I search 14 gallium-doped crystals for a substitution energy of 4.38 eV, within 0.20 eV. Each candidate gets its own PBEsol calculation in VASP 6.6.1. Earlier calculations give the distance to the site's neighbours for each candidate, listed below.

| candidate | crystal structure | defect | mean distance to neighbours (Å) |
|---|---|---|---|
| SiGe3 | P6_3mc | Ga-doped, cell of 32 atoms | 2.42 |
| Ge3N4 | I-43d | Ga-doped, cell of 28 atoms | 1.91 |
| ZnSiO3 | R32 | Ga-doped, cell of 40 atoms | 1.99 |
| CoNi3Si8 | Pmmm | Ga-doped, cell of 24 atoms | 2.38 |
| FeHO2 | Pmn2_1 | Ga-doped, cell of 32 atoms | 1.97 |
| AlIn2Sb3 | I-4m2 | Ga-doped, cell of 30 atoms | 2.68 |
| CuAuSn2 | R3 | Ga-doped, cell of 24 atoms | 2.77 |
| Cr2CdO4 | spinel | Ga-doped, cell of 28 atoms | 1.93 |
| AlRu | P4/mmm | Ga-doped, −2.4% biaxial strain in the (001) plane, cell of 32 atoms | 2.55 |
| Si3Ge2SnN8 | C2 | Ga-doped, cell of 28 atoms | 1.91 |
| Al2SiO5 | Pnnm | Ga-doped, cell of 32 atoms | 2.00 |
| Zr2HfSiO8 | I-4 | Ga-doped, cell of 48 atoms | 1.85 |
| B2PN | R3m | Ga-doped, cell of 52 atoms | 1.86 |
| NbAl12 | Im-3 | Ga-doped, cell of 26 atoms | 2.85 |

I let earlier results for gallium-doped crystals guide the choice. In those, the substitution energy is mostly lower where the distance to the site's neighbours is larger.

The first candidate is Ga-doped Al2SiO5, with a substitution energy of 3.05 eV. Too low, so I move to a smaller distance to the site's neighbours. Ga-doped B2PN has 1.86 Å and comes out at 4.35 eV. This meets the target 4.38 eV within the tolerance, and the search ends with this crystal.